The task is to find the share of In replaced by Ga at which AlIn3P4 (Amm2) has a lattice parameter c of 11.35 Å, to within 0.04 Å. The calculations use LDA in CP2K 2026.2. Only the following settings are available for runs: 0, 33.3, 66.7 and 100 %.

Starting at 33.3 %, we find 11.26 Å. We are below the target and do not yet know in which direction the value rises, so a second run is made at 0 %. It yields 11.47 Å. The available settings 0 % and 33.3 % are neighbours, and the target of 11.35 Å lies between their results, yet neither result is within the tolerance. The closest of the two is 33.3 %, with 11.26 Å. A straight line between the two results reaches the target at about 19 %.